I looked for a crystal among 14 crystals that contain iodine with a longitudinal speed of sound of 2.13 km/s within 0.10 km/s, calculating one candidate at a time with MACE-MPA-0 in MACE. Below is the mean nearest-neighbour distance of each candidate, taken from earlier calculations.

```
candidate           mean nearest-neighbour distance (Å)
CaCdAsI (Pmm2)                                     2.77
Cs2AgSbI6 (P4/mmm)                                 3.23
RbKSnI6 (Pc)                                       3.09
LiPb2IO6 (Fm-3m)                                   2.12
CsBaI3 (Cmcm)                                      3.56
CsIBr2 (R-3m)                                      3.00
Y3C2I (P-3m1)                                      2.63
Sc2PI3 (P4/mmm)                                    2.84
Ca4CSI2 (C2/m)                                     2.77
KTlI2 (P4/mmm)                                     3.74
CsKI2 (P-3m1)                                      3.70
Th2AsIO2 (P4mm)                                    2.63
RbK3Sn2I12 (P1)                                    3.08
Cd2PI (R-3m)                                       2.85
```

Earlier results for crystals that contain iodine point to a rule that holds for most of them: a larger mean nearest-neighbour distance goes with a lower longitudinal speed of sound. The candidates were picked on that basis.

1. First candidate: Y3C2I, giving 4.99 km/s.
2. Too high. I moved to a larger mean nearest-neighbour distance with KTlI2 (3.74 Å), which gives 2.11 km/s.

So this crystal is the one that was wanted, and no further candidates need to be checked.